We search 10 crystals of space group R-3m that contain selenium for a minimum direct gap of 0.220 eV, within 0.050 eV, calculating one candidate after another with vdW-DF-cx as implemented in SIESTA. Earlier calculations give the volume per atom of each candidate, as listed below.

| candidate | volume per atom (Å³) |
|---|---|
| MgIn2Se4 | 27.7 |
| HfSe2 | 25.0 |
| TlBiSe2 | 30.0 |
| ScCuSe2 | 24.9 |
| Ge2TeSe | 24.7 |
| LiBiSe2 | 24.1 |
| Bi2Te2Se | 32.9 |
| NaBiSe2 | 27.2 |
| MgZnSe2 | 20.0 |
| Pb2SeS | 27.9 |

For crystals of space group R-3m that contain selenium, a larger volume per atom has mostly gone along with a smaller minimum direct gap in earlier results. That trend guides which candidate to try.

Our first calculation, for Ge2TeSe, yields 0.342 eV. That is too high, so we turn to a crystal with a larger volume per atom: HfSe2, whose volume per atom is 25.0 Å³. It gives 1.366 eV. Against the rule of thumb, the result for HfSe2 moved away from the target, so the volume per atom is clearly not all that counts. The search continues. With the result above the target, we try Bi2Te2Se, whose volume per atom of 32.9 Å³ is larger. Its result is 0.163 eV. Since the result is below the target, the next candidate should have a smaller volume per atom. We pick Pb2SeS (27.9 Å³), which gives 0.449 eV. Since the result is above the target, the next candidate should have a larger volume per atom. We pick TlBiSe2 (30.0 Å³), which gives 0.198 eV. So this crystal is the one sought, found in five runs.